We search 9 crystals that contain titanium for an effective electron mass of 0.86 mₑ within 0.05 mₑ, calculating each candidate separately with TPSS in VASP. The table below shows the band gap of each candidate, as found in earlier calculations.

| candidate | band gap (eV) |
|---|---|
| MgTiO3 (R3c) | 3.413 |
| BaCaZrTiO6 (F-43m) | 2.490 |
| BaSrHfTiO6 (Pmm2) | 2.541 |
| Ba3HfTi2O9 (Amm2) | 2.488 |
| BaSrTiSnO6 (Pmm2) | 2.786 |
| TiSiO4 (Cmmm) | 1.087 |
| KLaTi2O6 (Amm2) | 1.888 |
| Zr2HfTiO8 (P1) | 2.852 |
| Sr2TiPbO6 (P4/mmm) | 0.528 |

This trend holds for crystals that contain titanium in earlier results: as the band gap gets larger, the effective electron mass mostly gets larger. It guides which candidate comes next.

The first candidate is Sr2TiPbO6, with an effective electron mass of 0.20 mₑ.

To raise the value, the next candidate is TiSiO4, with a larger band gap of 1.087 eV. It gives 0.84 mₑ.

That matches the target of 0.86 mₑ within the tolerance, and the search ends after two runs.